**Finding the biaxial strain in the (0001) plane that gives SiGe (R3m) the wanted maximum zone-centre phonon frequency without LO shift**

Target for SiGe (R3m): a maximum zone-centre phonon frequency without LO shift of 452.98 cm⁻¹, within 1.00 cm⁻¹. I change the biaxial strain in the (0001) plane and calculate each setting with PET-MAD-S 1.6 in UPET. My runs have to be done at one of 0, +0.8, +1.6 and +2.4 %.

Run 1 at 0 %: 462.06 cm⁻¹. My starting point was already at the end of the range, and the result there was too high. That leaves only one direction to go, so the next run was +0.8 %, which gave 453.39 cm⁻¹. That meets the target: +0.8 % gives 453.39 cm⁻¹, after two runs in total.